The question here is which of 9 crystals that contain tantalum reaches a mean nearest-neighbour distance of 2.173 Å, within 0.020 Å. Candidates are calculated one after the other with AM05, using SIESTA 5.4.2. Below, the candidates are listed with their mean atomic mass, which did not need to be calculated for the search.

<table>
<tr><th>candidate</th><th>structure</th><th>mean atomic mass (u)</th></tr>
<tr><td>TaMoN2</td><td>P-3m1</td><td>76.23</td></tr>
<tr><td>Zr2TaNbN4</td><td>P2_1/m</td><td>64.04</td></tr>
<tr><td>TaTeS</td><td>F-43m</td><td>113.54</td></tr>
<tr><td>ZrTaSi</td><td>Pnma</td><td>100.09</td></tr>
<tr><td>TaNb3As2P2</td><td>Pmm2</td><td>83.93</td></tr>
<tr><td>TaMo</td><td>CsCl type</td><td>138.45</td></tr>
<tr><td>TaNbO5</td><td>Immm</td><td>50.55</td></tr>
<tr><td>Ba2TaFeO6</td><td>Fm-3m</td><td>60.74</td></tr>
<tr><td>TaNbN2</td><td>Pc</td><td>75.47</td></tr>
</table>

Earlier results for crystals that contain tantalum show that those with a higher mean atomic mass mostly have a larger mean nearest-neighbour distance. This guides the choice of candidates. First, TaNbO5 is calculated. Its mean nearest-neighbour distance is 1.931 Å. Too low, so the next choice is TaNbN2, whose mean atomic mass is higher (75.47 u). The result is 2.202 Å. The last result is too high, so a crystal with a lower mean atomic mass is next: Zr2TaNbN4, whose mean atomic mass is 64.04 u. It gives 2.207 Å. The result for Zr2TaNbN4 moved away from the target, against the rule of thumb. So the mean atomic mass is not all that counts, and the search continues. To bring the result down, the search picks a crystal with a lower mean atomic mass: Ba2TaFeO6 (60.74 u). It gives 2.175 Å. It matches the target of 2.173 Å, so the search ends here.